### Pd2SiGe (Pmn2_1): finding the biaxial strain in the (001) plane for a given mean nearest-neighbour distance

Target: a mean nearest-neighbour distance of 2.467 Å for Pd2SiGe (Pmn2_1), within 0.001 Å. Variable: biaxial strain in the (001) plane. Method: PBEsol in Quantum ESPRESSO 7.5. Only the following settings are available: -0.75, 0, +0.75 and +1.5 %.

A first calculation at +0.75 % yields 2.471 Å. Because stretching a crystal usually moves its atoms apart and the current value is too high, the next setting to try is -0.75 %. This yields 2.462 Å. By a linear estimate the target lies near +0.08 %. The nearest setting available is 0 %. Result: 2.467 Å. The result is close enough to the target 2.467 Å. No further run is needed.